Using the biaxial strain in the (110) plane to bring the in-plane stress of Rh (fcc) to a wanted value

For Rh (fcc), we look for the biaxial strain in the (110) plane at which the in-plane stress comes to -6.87 GPa, allowing a deviation of 1.00 GPa. Each run uses HISS in the unnamed plane-wave code. Calculations are available only at the following settings: -2, -1, +1 and +2 %.

A first calculation at -2 % returns -12.89 GPa. Physics tells us that more stretching needs more tensile stress. With the current value too low, the search moves to -1 %, which gives -6.25 GPa. Here the result meets the target within the tolerance, and the search is complete after two runs.